Which of the films with (010) faces that contain tungsten has the required surface energy

In this exercise, the surface energy of 11 films with (010) faces that contain tungsten is calculated candidate by candidate with r2SCAN in VASP, until one is found at 2.8 J/m² within 0.1 J/m².

We begin from the values of mean nearest-neighbour distance found in earlier calculations, which are given for each candidate in the table.

| candidate | crystal structure | film | mean nearest-neighbour distance (Å) |
|---|---|---|---|
| TaWSi(010) | Ima2 | 9.0 Å | 2.542 |
| ZnWO4(010) | P2/c | 11.4 Å | 1.865 |
| W2Si3Ge(010) | Amm2 | 4.6 Å | 2.536 |
| VWSi4(010) | Cmmm | 11.7 Å | 2.515 |
| ZrWSi2(010) | Pmc2_1 | 10.0 Å | 2.486 |
| NbAl6W(010) | C2/m | 3.9 Å | 2.604 |
| NbW(010) | Cmmm | 9.1 Å | 2.733 |
| Ta2WMoSi8(010) | Cmm2 | 4.0 Å | 2.483 |
| WMo2C3(010) | Cm | 8.7 Å | 2.126 |
| IrWO4(010) | Cmmm | 6.7 Å | 1.965 |
| RuWO4(010) | Cmmm | 10.3 Å | 1.943 |

Among films with (010) faces that contain tungsten, a larger mean nearest-neighbour distance has mostly gone together with a higher surface energy in earlier results. We use this tendency to choose among the candidates.

We begin with VWSi4(010), for which the calculation gives 2.4 J/m². Since the value is too low, the next candidate should have a larger mean nearest-neighbour distance. We choose NbAl6W(010) (2.604 Å), which gives 2.1 J/m². Contrary to the guide, the value for NbAl6W(010) departs from the target. The mean nearest-neighbour distance does not account for everything, and the search is continued. Since the value is too low, the next candidate should have a larger mean nearest-neighbour distance. We choose NbW(010) (2.733 Å), which gives 2.8 J/m². This crystal is therefore the one sought, and the search ends here.